## Finding the biaxial strain in the (001) plane that gives YSc2N3 (I4/mmm) a chosen minimum direct gap

Which biaxial strain in the (001) plane gives YSc2N3 (I4/mmm) a minimum direct gap of 0.79 eV, within 0.01 eV? Runs with r2SCAN in VASP settle it. The available settings are 0, +0.8, +1.6 and +2.4 %, and no others can be run.

First run: +0.8 %, result 0.72 eV. That is too low, and one run does not show which way to go. A second run at 0 % gives 0.69 eV. A straight line through the two latest runs points to about +2.67 %. The run at +2.4 %, closest to it, gives 0.79 eV. That result is close enough to 0.79 eV. The search stops after three runs.